Calculations with GPAW at the PBE level are employed to determine the biaxial strain in the (001) plane at which the band gap of Rb2PtS2 (Immm) equals 1.181 eV within 0.005 eV. It should be kept in mind that the available settings are limited to -3, -1.5, 0, +1.5 and +3 %.

The first run, at 0 %, gives 1.166 eV.
Being too low, the value calls for a second run to find the direction, and at +1.5 % this yields 1.136 eV.
Since the last step led away from the target, the calculation is placed on the other side at -3 % and returns 1.196 eV.
Linear estimation from the two most recent results places the target near -1.9 %. The closest setting on offer is -1.5 %, where the result is 1.184 eV.
This value is within the tolerance of the target, so no further runs were needed, and the search was complete after four runs.